# Tuning the band gap of AsS (C2/c) by pressure

Target: band gap of AsS (C2/c) equal to 0.946 eV, tolerance 0.020 eV. Variable: pressure. Method: rev-vdW-DF2. Program: VASP 6.6.1. Runs are available only at the following settings: 0, 1.5, 3 and 4.5 GPa.

First run: setting 0 GPa, result 1.333 eV. Run 1 was made at an extreme setting, and its result was too high. The search therefore continues on one side only, with 1.5 GPa. Result: 1.088 eV. The last two results, joined by a straight line, put the target near 2.4 GPa. The run is made at 3 GPa, the closest available setting, and gives 0.945 eV. This is within the tolerance, and the search ends.